Which of 12 crystals that contain cadmium gives a maximum zone-centre phonon frequency without LO shift of 414 cm⁻¹? We accept results within 20 cm⁻¹. Calculations use SevenNet-l3i5 in SevenNet, one candidate at a time. The mean nearest-neighbour distance of every candidate is already known from earlier calculations. Here they are.

```
candidate    structure  mean nearest-neighbour distance (Å)
CdSe          wurtzite                                2.688
Zn3CdS4           Amm2                                2.369
Mg3CdCo2Te6         Pm                                2.666
ZnCdTeSe          P3m1                                2.640
CdCu2SnO4        P-3m1                                1.935
MgCd2Se2S        I-4m2                                2.591
CdHg4S5           Imm2                                2.589
YCd4BiO4        P4/mmm                                2.365
CdPbO3             R32                                2.234
Sr2Cd5Ni5        P-6m2                                2.692
Ca2CdNiO6       P4/mmm                                2.066
BaCdSeO             Pm                                2.457
```

The choice is guided by earlier results for crystals that contain cadmium. They show that a larger mean nearest-neighbour distance mostly comes with a lower maximum zone-centre phonon frequency without LO shift.

Candidate 1 is CdSe. It gives 171 cm⁻¹. Below target. The next choice is Zn3CdS4, with a smaller mean nearest-neighbour distance of 2.369 Å. Its result is 315 cm⁻¹. The result is below the target. The next candidate should have a smaller mean nearest-neighbour distance. We take CdPbO3, whose mean nearest-neighbour distance is 2.234 Å, and get 536 cm⁻¹. From a linear estimate, the target sits at a mean nearest-neighbour distance of about 2.309 Å. YCd4BiO4 (2.365 Å) is the closest candidate left. We get 407 cm⁻¹. This crystal meets the target of 414 cm⁻¹ within the tolerance. We stop here, after four runs.